Which of 9 crystals that contain gallium has a volume per atom within 0.500 Å³ of 11.429 Å³? Candidates are calculated one by one with MACE-MPA-0 in MACE. Each candidate's mean atomic mass is known beforehand and is given in the table below.

```
candidate	mean atomic mass (u)
TiGaCo2 (P4/mmm)	58.86
Al2GaIn4BSb8 (Cm)	97.99
Ga8Sb3As3P2 (P3m1)	75.61
LaGaO3 (Imma)	51.33
Sr2NbGaO6 (P4/mmm)	43.39
Ga5Sb3N2 (C2)	74.19
Lu4Al3GaO12 (R3)	52.13
GaFe2Si (P-6m2)	52.37
GaBSbP (Pmm2)	58.32
```

Earlier results for crystals that contain gallium show that those with a higher mean atomic mass mostly have a larger volume per atom. This guides the choice of the next candidate.

The first calculation, for Ga5Sb3N2, yields a volume per atom of 21.007 Å³. The result is too high, so the next candidate has a lower mean atomic mass: Lu4Al3GaO12, at 52.13 u. It gives 11.298 Å³. The result matches the target of 11.429 Å³ within the tolerance, so this crystal is the one sought.